Finding the share of Al replaced by Ti that gives Al2O3 (R-3c) a chosen mean nearest-neighbour distance

For Al2O3 (R-3c), a mean nearest-neighbour distance of 2.0190 Å is targeted, with a tolerance of 0.0070 Å. The share of Al replaced by Ti is varied, and each setting is calculated with MACE-MPA-0 in MACE. Each calculation must use one of the settings 0, 25, 50, 75 and 100 %. Settings outside this list are not available.

The first run, at 25 %, gives 1.8852 Å. The result lies below the target. To find the direction, a second run follows at 50 %, giving 1.9026 Å. The change was in the right direction but insufficient. The search continues at 75 %, which yields 1.9509 Å.

The direction was correct, but the step was too short. At 100 %, the result is 2.0215 Å. This value is within the tolerance. The search ends after four runs. Interpolation between the calculated points gives about 99.1 % for exactly 2.0190 Å.